This search looks for the pressure that brings the volume per atom of SrSnS3 (R3m) to 24.2 Å³, to within 0.1 Å³, using PBE in Quantum ESPRESSO. Because runs can only be performed at 0, 1, 2 and 3 GPa, the question comes down to choosing among these settings.

The first run, at 0 GPa, gives 24.7 Å³. So far the result is too high. Physics offers a guide here: pressure lowers the volume per atom. Following that hint, the next run uses 1 GPa and yields 24.2 Å³. That is within the tolerance, so the search ends there, after two runs.